## Biaxial strain in the (010) plane and the mean nearest-neighbour distance of Ni2PdIrSi4 (Pm)

At which biaxial strain in the (010) plane does the mean nearest-neighbour distance of Ni2PdIrSi4 (Pm) equal 2.3386 Å, within 0.0009 Å? The question is answered by PBEsol calculations in VASP. The admissible settings for a run are limited to -2, -1, 0, +1 and +2 %.

The initial run is made at 0 % and gives 2.3297 Å.

At this stage the result was too low. It is known that stretching a crystal usually moves its atoms apart. Accordingly, the search moved to +1 %, where the calculated value was 2.3340 Å.

Drawing a straight line through the two latest results gives about +2.1 % for the target. The run is made at +2 %, the nearest available setting, and yields 2.3388 Å.

This satisfies the tolerance. In total the search comprised three runs.

All calculations described above are summarized below in chronological order.

```
strain (%)  mean nearest-neighbour distance (Å)
0                                        2.3297
1                                        2.3340
2                                        2.3388
```